The task: find the pressure at which Co3Ni5B4 (Amm2) has a density of 8.18 g/cm³, to within 0.01 g/cm³. We compute with MACE-MPA-0 in MACE 0.3.16. The set of possible settings consists of 0, 2, 4, 6 and 8 GPa and nothing in between.

We start at 6 GPa and obtain 8.31 g/cm³. We know that pressure raises the density. With the current value too high, this points to 2 GPa, which yields 8.18 g/cm³. This matches the target 8.18 g/cm³ within the tolerance, so no further run is needed. The search uses two runs.